There are 12 crystals of space group Fmmm to choose from. The aim is a band gap of 3.683 eV, within 0.200 eV. Candidates are calculated one after the other with HSE06@PBE in GPAW 26.7.0. The structures used here were not relaxed with the same method. Their relaxation had been done with r2SCAN.

We know the mean atomic mass of each candidate in advance. The table shows these values.

| candidate | mean atomic mass (u) |
|---|---|
| Ca2LiMg2B3N6 | 18.0 |
| Cs2Pd3Se4 | 100.1 |
| Cs2Pt3Se4 | 129.7 |
| Al2Cl3F3 | 27.2 |
| Mg2SeS | 39.9 |
| SiGeO4 | 27.5 |
| HfSiO4 | 45.1 |
| Cs2Pb2Br3Cl3 | 102.6 |
| Rb2Pt3S4 | 98.3 |
| Cs2PdPt2Se4 | 119.8 |
| LaTaN2O | 72.8 |
| Rb2Pt3Se4 | 119.1 |

Earlier results for crystals of space group Fmmm show a pattern. Those with a higher mean atomic mass mostly have a smaller band gap. This guides our choice among them.

We start with LaTaN2O. The calculation gives 1.835 eV.

The value is too low. We therefore choose a crystal with a lower mean atomic mass. That crystal is Al2Cl3F3, with 27.2 u. It gives 3.778 eV.

The value meets the target of 3.683 eV. The search ends with this crystal.